One of 13 crystals that contain cobalt is to be found whose Young's modulus is 249.0 GPa, to within 7.0 GPa. MACE-MPA-0 calculations in MACE 0.3.16 treat one candidate at a time. Earlier calculations give the volume per atom of each candidate:

| candidate | structure | volume per atom (Å³) |
|---|---|---|
| Co2AgIr | Pmm2 | 13.89 |
| Co2NiB | Pnma | 9.39 |
| Co4NiPt2 | C2/m | 12.58 |
| CoAuSn | I4/mmm | 17.57 |
| CoRuSi2 | P4/mmm | 11.62 |
| FeCoW4B4 | C2/m | 10.41 |
| Hf12CoAgBi4 | P-62m | 21.87 |
| CoNi3Pd4 | R3m | 13.39 |
| La2CoO4 | I4/mmm | 13.76 |
| MnFe2Co | R-3m | 11.16 |
| Mg2Co | P6_222 | 17.17 |
| TiNbAl2Co2Pt2 | Pmmm | 14.18 |
| Fe2CoRu | P4/mmm | 12.33 |

Since earlier results for crystals that contain cobalt mostly pair a larger volume per atom with a lower Young's modulus, the search is guided by the volume per atom. The search starts with Co2AgIr, which gives 163.6 GPa. The result is below the target. A smaller volume per atom is needed, so MnFe2Co (11.16 Å³) comes next and gives 127.7 GPa. Against the rule of thumb, the result for MnFe2Co lies further from the target. Volume per atom alone does not decide the outcome, and the search goes on. Since the value is too low, the next candidate has a smaller volume per atom: Co2NiB, with 9.39 Å³. Result: 246.1 GPa. With this result the target 249.0 GPa is met, and this crystal is the answer.